For Ga5In3As8 (Amm2), where does the density hit 4.81 g/cm³, to within 0.05 g/cm³, as we vary the share of Ga replaced by Al? We find out with LDA in GPAW. Keep in mind, though, that runs are possible at 0, 20, 60, 80 and 100 % and nowhere in between.

Beginning at 100 %, the result is 4.66 g/cm³. An extreme setting was tried first, and its value is too low. The search therefore moves to the remaining side, starting with 60 %, which yields 5.03 g/cm³.

The linear estimate from the last two runs is about 84 %. We take 80 %, as close as we can get, which gives 4.84 g/cm³. That result is within the tolerance, and the search ends.